## Search over strain along [100] under uniaxial stress for a target band gap in V2MoO8 (Cmm2)

The question was at which strain along [100] under uniaxial stress the band gap of V2MoO8 (Cmm2) reaches 0.766 eV, within 0.008 eV. We answered it with PBEsol calculations in the unnamed plane-wave code. Only the settings -1, 0, +1 and +2 % were available for the runs.

The first run, at 0 %, gave 0.825 eV. Because the value was too high and one run gave no direction, we made a second run at +2 %. It came out at 0.736 eV. The last two runs, joined by a straight line, pointed to about +1.3 %. The next run was at +1 %, the nearest available setting, and gave 0.770 eV. This was close enough to 0.766 eV, which ended the search after three runs.